At which thickness of a film with (10-10) faces does the ionisation energy of InP (wurtzite) reach 5.176 eV, within 0.008 eV? Runs with revPBE+D3(BJ) in GPAW answer this. The calculations start from structures already relaxed with PBE. Only the settings 3.6, 7.3, 10.9 and 14.6 Å are available for calculation, and no values in between can be run.

Starting at 14.6 Å, the result is 5.019 eV.

Since the first run already used an end setting and fell short, the remaining candidates all lie on one side of it. Of these, 10.9 Å was tried next and gave 5.035 eV.

Right direction, too small a step. The next run, at 3.6 Å, gives 5.176 eV.

Since the result is within the tolerance, the search ends.